# Candidates among crystals of four elements for a set Debye temperature

We want a crystal among 8 crystals of four elements whose Debye temperature is 405.49 K to within 8.00 K. Each candidate is calculated separately with PET-OMat-S in UPET 0.3.1. Each candidate's mean nearest-neighbour distance is already available from earlier calculations, as shown here.

```json
[
  {"candidate": "Pd3Pt3SiGe2 (Pm)", "mean nearest-neighbour distance (Å)": 2.49},
  {"candidate": "K5NaMnCl8 (Immm)", "mean nearest-neighbour distance (Å)": 2.84},
  {"candidate": "MgCdHgO3 (Cmc2_1)", "mean nearest-neighbour distance (Å)": 2.08},
  {"candidate": "AlGa4AsP4 (Imm2)", "mean nearest-neighbour distance (Å)": 2.40},
  {"candidate": "CoNi2RuSi8 (Cmmm)", "mean nearest-neighbour distance (Å)": 2.35},
  {"candidate": "Ta4WCN4 (P3m1)", "mean nearest-neighbour distance (Å)": 2.21},
  {"candidate": "Mn2NiPdSb2 (R3m)", "mean nearest-neighbour distance (Å)": 2.58},
  {"candidate": "GaAgHg2S4 (I-42m)", "mean nearest-neighbour distance (Å)": 2.42}
]
```

Earlier results for crystals of four elements show that those with a larger mean nearest-neighbour distance mostly have a lower Debye temperature. This guides the choice.

The search starts with Mn2NiPdSb2, which yields 290.98 K.

Since the value falls short of the target, we pick CoNi2RuSi8, with a smaller mean nearest-neighbour distance of 2.35 Å. Its result is 410.01 K.

The result meets the target, so this crystal ends the search.